## Crystals that contain sulfur and the search for a wanted longitudinal speed of sound

The task is to find, among 12 crystals that contain sulfur, a crystal with a longitudinal speed of sound of 3.365 km/s within 0.090 km/s. We use SevenNet-0 in SevenNet and treat the candidates one by one. The table below gives the known mean atomic mass of each candidate.

| candidate | structure | mean atomic mass (u) |
|---|---|---|
| LaLu3S4 | Pm-3m | 99.0 |
| Zn3CdSeS3 | R3m | 60.5 |
| Cd2SeS | R-3m | 84.0 |
| Mg5HgSe2S4 | P3m1 | 50.7 |
| YPbPS | P4/mmm | 89.8 |
| Mg4Te2SeS | C2/m | 57.9 |
| NiS | rock salt | 45.4 |
| Be3HgS4 | P3m1 | 44.5 |
| Hf2Sn2SeS7 | Cm | 74.8 |
| PbS | rock salt | 119.6 |
| Mg5Se2S3 | Cm | 37.6 |
| CoCu2S4 | Imma | 44.9 |

The choice of the next candidate follows a trend seen in earlier results for crystals that contain sulfur: a higher mean atomic mass mostly comes with a lower longitudinal speed of sound. We begin with NiS, which gives 5.543 km/s. This result is too high, so we turn to a crystal with a higher mean atomic mass: PbS, whose mean atomic mass is 119.6 u. It gives 3.304 km/s. With this crystal the search reaches its goal. It takes two runs in all.